### Solving for pressure: the mean nearest-neighbour distance of CsCl (CsCl type)

Which pressure yields a mean nearest-neighbour distance of 3.435 Å (within 0.004 Å) for CsCl (CsCl type)? We answer with PBEsol calculations in VASP. Runs are possible at 0, 0.5, 1, 1.5 and 2 GPa, and at no other setting.

We start at 0 GPa and obtain 3.526 Å. We know that pressure usually brings the atoms closer together. With the current value too high, this points to 1 GPa, which yields 3.470 Å. The linear estimate from the last two runs points to about 1.63 GPa. We run at 1.5 GPa, the closest available setting, and obtain 3.447 Å. Still short of the target, we step further to 2 GPa, which returns 3.426 Å. The search ends without a match. Settings 1.5 GPa and 2 GPa lie next to each other and enclose the target 3.435 Å, yet both miss the tolerance. We report 2 GPa as the closest, at 3.426 Å, and estimate by linear interpolation that the target corresponds to about 1.79 GPa.

The table lists every run described above, in the order in which we make them.

| pressure (GPa) | mean nearest-neighbour distance (Å) |
|---|---|
| 0 | 3.526 |
| 1 | 3.470 |
| 1.5 | 3.447 |
| 2 | 3.426 |